Biaxial strain in the (001) plane and the density of states at the Fermi level of CePd2Si2 (I4/mmm): locating a target value

The task is to find the biaxial strain in the (001) plane at which CePd2Si2 (I4/mmm) has a density of states at the Fermi level of 1.16 states/eV per atom. A deviation of 0.01 states/eV per atom is allowed. Each run is a calculation with PW91, done in VASP. All structures were first relaxed. This was done with PBEsol. The allowed settings are -2.4, -1.6, -0.8 and 0 %. We cannot run a calculation at any other setting.

First, a run at 0 %. This gives 1.06 states/eV per atom. Since the first run sits at the end of the range and gives a value that is too low, only one direction is open. We try -1.6 %. This gives 1.22 states/eV per atom. Draw a straight line through the last two results. It meets the target near -1.00 %. We run at -0.8 %, the closest setting. The result is 1.16 states/eV per atom. This meets the target of 1.16 states/eV per atom within the tolerance. The search took three runs.